# Selecting among crystals that contain gallium by longitudinal speed of sound

Which of 12 crystals that contain gallium has a longitudinal speed of sound of 3.83 km/s, within 0.07 km/s? We answer this by calculating the longitudinal speed of sound of one candidate after another with PBE in CP2K. Values of volume per atom for all candidates, known from earlier calculations, are collected in the table below.

| candidate | structure | volume per atom (Å³) |
|---|---|---|
| AlGaCu | half-Heusler | 16.29 |
| ZnGa2Se4 | I-4 | 25.24 |
| GaPt3 | Cu3Au type | 15.32 |
| LiGaS2 | R3m | 18.40 |
| GaInP2 | P3m1 | 23.85 |
| GaPO4 | I-4 | 15.54 |
| GaAuTe2 | R3m | 32.26 |
| LuGaIn2O6 | P-6m2 | 13.38 |
| LiGaSe2 | I-42d | 24.21 |
| Al2GaSb2As | Imm2 | 28.09 |
| Ga2InN3 | I-4m2 | 13.27 |
| GaInCu2O4 | P-3m1 | 13.01 |

Earlier results for crystals that contain gallium link a larger volume per atom to a lower longitudinal speed of sound in most cases, and the candidates are chosen accordingly.

1. As the first candidate, GaPt3 has a longitudinal speed of sound of 4.34 km/s.
2. This is above the target, so a crystal with a larger volume per atom is next: LiGaS2, with 18.40 Å³. It gives 4.83 km/s.
3. The value for LiGaS2 lies further from the target than expected from the volume per atom. This shows that the volume per atom is not all that counts. The search proceeds. To lower the result, we select LiGaSe2, with a larger volume per atom of 24.21 Å³. Its value is 3.85 km/s.

This matches the target of 3.83 km/s, so the search ends with this crystal.